Candidate search for a given substitution energy among tin-doped crystals

Which of 13 tin-doped crystals has a substitution energy of 2.34 eV, within 0.20 eV? The substitution energy is calculated with r2SCAN in the unnamed plane-wave code for one candidate at a time.

Distance to the site's neighbours from earlier calculations, by candidate:

\begin{tabular}{lrrr}
\hline
candidate & crystal structure & defect & mean distance to neighbours (Å) \\
\hline
Nb2O5 & Pbam & Sn-doped, cell of 28 atoms & 2.001 \\
Ga3InCu4O8 & P2/m & Sn-doped, cell of 32 atoms & 2.110 \\
AlPt2 & Pnma & Sn-doped, cell of 24 atoms & 2.755 \\
NbAl3 & I4/mmm & Sn-doped, cell of 36 atoms & 2.877 \\
AlGaInAs3 & Cm & Sn-doped, cell of 36 atoms & 2.653 \\
ZrO2 & P4\_2/nmc & Sn-doped, cell of 48 atoms & 2.019 \\
Cs3Sb2Br9 & P-3m1 & Sn-doped, cell of 28 atoms & 2.780 \\
MgGaInO4 & R3m & Sn-doped, cell of 28 atoms & 2.133 \\
Nb4Al3 & P6/mmm & Sn-doped, cell of 28 atoms & 2.876 \\
ScAlIn2N4 & P2/m & Sn-doped, −1\% biaxial strain in the (001) plane, cell of 32 atoms & 2.211 \\
Zr5Si3 & P6\_3/mcm & Sn-doped, cell of 32 atoms & 3.006 \\
Al3Ni2 & P-3m1 & Sn-doped, cell of 30 atoms & 2.742 \\
MnGaGe & P4/nmm & Sn-doped, cell of 24 atoms & 2.828 \\
\hline
\end{tabular}

Guide for the choice: in earlier results on tin-doped crystals, those with a larger distance to the site's neighbours mostly had a lower substitution energy.

1. Starting with Sn-doped AlPt2, the calculation gives 1.83 eV.
2. Below target. Sn-doped AlGaInAs3, whose distance to the site's neighbours is smaller at 2.653 Å, gives 1.57 eV.
3. Against the rule of thumb, Sn-doped AlGaInAs3 lies further from the target. So distance to the site's neighbours does not decide alone. The search goes on. As the result falls short of the target, the next candidate should have a smaller distance to the site's neighbours. Sn-doped ScAlIn2N4, with 2.211 Å, yields 1.55 eV.
4. Sn-doped ScAlIn2N4 moves the value away from the target. The rule of thumb fails here, and distance to the site's neighbours is not the only factor. The search continues. To raise the value, the search moves to a smaller distance to the site's neighbours and takes Sn-doped ZrO2 (2.019 Å), which gives 6.04 eV.
5. Linear estimate: target at distance to the site's neighbours ≈ 2.177 Å. The closest remaining candidate, Sn-doped MgGaInO4 at 2.133 Å, gives 1.39 eV.
6. The last two results, joined by a straight line, place the target near a distance to the site's neighbours of 2.110 Å. Sn-doped Ga3InCu4O8, with 2.110 Å, is closest of those left. Result: 2.31 eV.

With a target of 2.34 eV, this crystal meets the criterion, and no further crystals are needed.